Searching among crystals of space group P3m1 for a chosen maximum zone-centre phonon frequency without LO shift

Which of 13 crystals of space group P3m1 has a maximum zone-centre phonon frequency without LO shift of 654.90 cm⁻¹, within 20.00 cm⁻¹? The maximum zone-centre phonon frequency without LO shift is calculated with MACE-MPA-0 in MACE, one candidate at a time. The candidates are listed below together with their mean atomic mass, which is known beforehand.

```
candidate   mean atomic mass (u)
SrCd2SbP                    93.0
MgCdSe2                     73.7
FeCo2Ni                     58.1
Al2GaInN4                   36.8
NbCrMo                      80.3
HfSi2GeSe8                  78.3
HfCr2WN4                    65.3
YAuTeO                     107.4
ZrWN                        96.4
In4B2Sb5N                   92.0
AlGaBi2                    128.7
In3BN4                      51.4
MgHgSe2                     95.7
```

The choice of candidates is guided by a trend seen in earlier results for crystals of space group P3m1, in which a higher mean atomic mass is mostly accompanied by a lower maximum zone-centre phonon frequency without LO shift.

1. The first calculation, for Al2GaInN4, yields 785.90 cm⁻¹.
2. With the value above the target, In3BN4 is chosen for its higher mean atomic mass of 51.4 u. Its result is 1067.51 cm⁻¹.
3. With In3BN4, the value moved in the wrong direction, a reminder that the mean atomic mass is only a rough guide. The search proceeds. Since the value is too high, the next candidate should have a higher mean atomic mass. In4B2Sb5N, with 92.0 u, gives 658.61 cm⁻¹.

This crystal is therefore the one sought, and the search ends here.